Goal: an estimated Vickers hardness of 11.0 GPa ± 0.3 GPa among 12 crystals that contain indium. Candidates are calculated one by one (SevenNet-l3i5+D3(BJ), SevenNet 0.13.0). Earlier calculations give the formation energy of each candidate:

| candidate | structure | formation energy (eV/atom) |
|---|---|---|
| AlGaIn2Sb4 | Cm | −0.0596 |
| AlIn4As4P | Cm | −0.2357 |
| Ga2InP3 | P6_3mc | −0.2919 |
| GaIn5Sb6 | Cm | −0.0399 |
| GaInN2 | P3m1 | −0.2530 |
| Ga2InN3 | P6_3mc | −0.3514 |
| Al3InSbAs3 | Cm | −0.2661 |
| GaIn4N5 | I-4 | −0.1262 |
| In3As2P | C2 | −0.1819 |
| GaInAs2 | P3m1 | −0.2149 |
| Ga2InAs3 | P6_3mc | −0.2354 |
| Ga2InSb3 | P6_3mc | −0.0518 |

In earlier results for crystals that contain indium, formation energies and estimated Vickers hardnesses mostly move in opposite directions, a higher formation energy going with a lower estimated Vickers hardness. This guides the choice. For Ga2InSb3, tried first, the estimated Vickers hardness comes out at 2.2 GPa. Too low. Next is Ga2InP3, whose formation energy is lower (−0.2919 eV/atom). Result: 5.0 GPa. Below the target, so a lower formation energy is needed: Ga2InN3, at −0.3514 eV/atom, gives 10.8 GPa. Ga2InN3 gives 10.8 GPa and meets the target. Total: three runs.